Matching a required band gap within a set of crystals of space group C2/m

The task is to pick out, from 11 crystals of space group C2/m, a crystal whose band gap is 4.4 eV within 0.2 eV. Candidates are run one after another with r2SCAN in VASP. All crystal structures had first been relaxed with PBE. The table gives the mean atomic mass of every candidate, already known before the search.

\begin{tabular}{lr}
\hline
candidate & mean atomic mass (u) \\
\hline
YSc5N6 & 33 \\
Pb3TeSe2 & 151 \\
Pt4SiGe & 147 \\
Na2CO3 & 18 \\
Mg4SiSnO8 & 27 \\
Ge6SeS5 & 56 \\
Cr2FeAuO4 & 53 \\
MgBiSbSe4 & 96 \\
LiNbO3 & 30 \\
Ni2Cu3 & 62 \\
BaZnPdAs2 & 92 \\
\hline
\end{tabular}

Guide for the search: among crystals of space group C2/m, the mean atomic mass and the band gap have mostly moved in opposite directions in earlier results, a higher mean atomic mass going with a smaller band gap. Began with YSc5N6 and got 0.4 eV. That is below the target. Moved to a lower mean atomic mass with Na2CO3, at 18 u. Result: 4.5 eV. This is the crystal sought (target 4.4 eV). Search stopped after two runs.